The volume per atom of Al6NiRh3Ru2 (Pmmm) depends on the share of Ru replaced by Ir. Using r2SCAN in the unnamed plane-wave code, we search for the setting that brings it to 13.046 Å³, within 0.004 Å³. Calculations can be carried out only at the following settings: 0, 25, 50, 75 and 100 %.

A first calculation is made at 50 %. The result is 13.022 Å³.
The value is below the target, and one run alone does not indicate the direction of change. A second run at 0 % gives 12.998 Å³.
A straight line through the last two runs reaches the target at about 100 %. The nearest available setting is 100 %, which gives 13.079 Å³.
Between 50 % and 100 % the value passes the target. The setting 75 % in this interval is tried next and yields 13.046 Å³.
The result falls within the tolerance, and the search stops after four runs.

For reference, the following table summarises every run in the sequence in which it was performed.

```
share replaced (%)  volume per atom (Å³)
50                                13.022
0                                 12.998
100                               13.079
75                                13.046
```